# Screening films that contain cobalt for a wanted density of states near the Fermi level

Among 12 films that contain cobalt, we search for one with a density of states near the Fermi level of 0.455 states/eV per atom within 0.030 states/eV per atom, calculating each candidate separately with PBEsol in GPAW.

Earlier calculations provide the mean nearest-neighbour distance of each candidate, as listed below.

| candidate | crystal structure | film | mean nearest-neighbour distance (Å) |
|---|---|---|---|
| CoNiSi2(001) | P2_1 | 13.3 Å | 2.3029 |
| CoNi2PtSi4(001) | P2_1/m | 7.7 Å | 2.3064 |
| CoRuSi2(100) | P2_1 | 9.1 Å | 2.3072 |
| CoPd(11-20) | WC type | 4.0 Å | 2.3924 |
| CoPdGe2(001) | P2_1 | 14.6 Å | 2.4008 |
| CoNiSiGe(100) | P2_1 | 13.5 Å | 2.3210 |
| CoNi(0001) | – | 8 Å, Ni at the surface | 2.4234 |
| Al2CoCu(100) | Pmn2_1 | 6.2 Å | 2.4317 |
| CsCoCuS2(100) | I-4m2 | 7.7 Å | 2.4547 |
| CoCu(0001) | – | 8 Å, Cu at the surface | 2.4194 |
| CoPtSiGe(001) | P2_1 | 16.5 Å | 2.3570 |
| FeCo(010) | P2_1/m | 7.9 Å | 2.3738 |

The next candidate was chosen using a trend from earlier results for films that contain cobalt: a larger mean nearest-neighbour distance mostly goes with a higher density of states near the Fermi level.

For the first candidate, CsCoCuS2(100), the result is 0.653 states/eV per atom. Too high, so a crystal with a smaller mean nearest-neighbour distance is tried: CoCu(0001), at 2.4194 Å, which gives 0.525 states/eV per atom. From a straight line through the last two results, the target should lie at a mean nearest-neighbour distance of about 2.4001 Å. CoPdGe2(001), at 2.4008 Å, is the nearest of those left and gives 0.563 states/eV per atom. The result of CoPdGe2(001) goes against the rule of thumb and lies further from the target, so the mean nearest-neighbour distance does not explain everything. The search continues. Since the value is too high, the next candidate is FeCo(010), with a smaller mean nearest-neighbour distance of 2.3738 Å. Its result is 0.979 states/eV per atom. Against the rule of thumb, FeCo(010) gives a result further from the target. The mean nearest-neighbour distance alone therefore does not decide the outcome, and the search goes on. Since the value is too high, the next candidate is CoNiSi2(001), with a smaller mean nearest-neighbour distance of 2.3029 Å. Its result is 0.476 states/eV per atom. The result matches the target of 0.455 states/eV per atom within the tolerance, so this crystal is the one sought.